# Finding the biaxial strain in the (0001) plane that gives ScZnAlO4 (R3m) a chosen mean nearest-neighbour distance

The question here is at which biaxial strain in the (0001) plane the mean nearest-neighbour distance of ScZnAlO4 (R3m) reaches 1.9186 Å, to within 0.0008 Å. We answer it with PBEsol calculations in the unnamed plane-wave code. The available settings are -3.6, -2.4, -1.2 and 0 %. Any answer therefore has to be one of these values.

We begin at 0 % and obtain 1.9239 Å.
The result so far is too high. Since stretching a crystal usually moves its atoms apart, the next setting should lie on the side that corrects this, so we ran −1.2 %, which gave 1.9188 Å.
This result meets the target within the tolerance, so we stopped the search at this point.